The task was to set the share of Re replaced by Os so that Re (hcp) had a Debye temperature of 403 K, within 5 K. Calculations with PET-OMAD-S in UPET 0.3.1 answered it. Runs were possible only at 0, 12.5, 50, 87.5 and 100 %.

The first run was at 100 %. It gave 445 K. The first run sat at the edge of the available settings, and its value came out too high. That left one side to search. 87.5 % came next and gave 433 K. From the last two runs, a straight line gave about 56 %. We took 50 %, the closest available. It gave 401 K. That met the tolerance. The search was over after three runs.